The aim is the biaxial strain in the (001) plane at which TiSi2C3 (I-4m2) has a minimum direct gap of 0.918 eV, to within 0.004 eV. Calculations use PBE in CP2K 2026.2. Runs are restricted to -2, -1, 0, +1 and +2 %, and the search is confined to these settings.

The search begins at 0 %, with a result of 0.940 eV.
That lies above the target. To find the direction, a second run is made at −1 %, and it gives 0.918 eV.
That result is within the tolerance, and the search stops after two runs.